So for Ga3InN4 (P3m1), we're looking for the strain along [0001] under uniaxial stress where the mean nearest-neighbour distance comes out at 1.974 Å, within 0.001 Å. The runs are PBE, done in VASP. The choices are -2.4, -1.6, -0.8 and 0 %. Those are the only settings we can run.

We start at 0 %. That gives 1.985 Å. The last value was too high. We know stretching a crystal usually moves its atoms apart. That tells us the side to search. -0.8 % is next, and it gives 1.979 Å. A linear estimate from the last two runs says about -1.47 %. Closest available is -1.6 %. It gives 1.973 Å. This one is within the tolerance. So we are finished. It took three runs.

Let's put all the runs in one table, first to last.

| strain (%) | mean nearest-neighbour distance (Å) |
|---|---|
| 0 | 1.985 |
| -0.8 | 1.979 |
| -1.6 | 1.973 |